At which strain along [110] under uniaxial stress does the transverse strain of Li3Sb (Fm-3m) reach −0.12 %, within 0.03 %? Calculations with PBE in CP2K answer this. Runs can be made at -1.6, -0.8, +0.8 and +1.6 % only.

The first run, at −1.6 %, gives 0.31 %.

The last result was too high. In general, a crystal that is stretched in one direction usually shrinks across it. This led to −0.8 % as the next setting, with a result of 0.15 %.

A linear estimate from the last two runs puts the target near +0.55 %. The closest setting is +0.8 %, which gives −0.14 %.

The result lies within the tolerance. No further runs were needed.

The following table summarizes the runs. Their order is the order in which they were made.

| strain (%) | transverse strain (%) |
|---|---|
| −1.6 | 0.31 |
| −0.8 | 0.15 |
| 0.8 | −0.14 |